For HfTi2GeO8 (Pmm2), I searched for the biaxial strain in the (001) plane that brings the effective hole mass to 2.19 mₑ ± 0.01 mₑ. All runs used SCAN in VASP. The crystal structures were relaxed beforehand with r2SCAN+rVV10. The available settings are limited to -3, -2, -1 and 0 %, and I have no runs at any other value.

I started at 0 % and obtained 2.13 mₑ. I started at the end of the available range and got a value that was too low. That leaves only the settings on one side, and I continued with −1 %, which gave 2.19 mₑ. The result lies within the tolerance of the target, so no further runs are needed.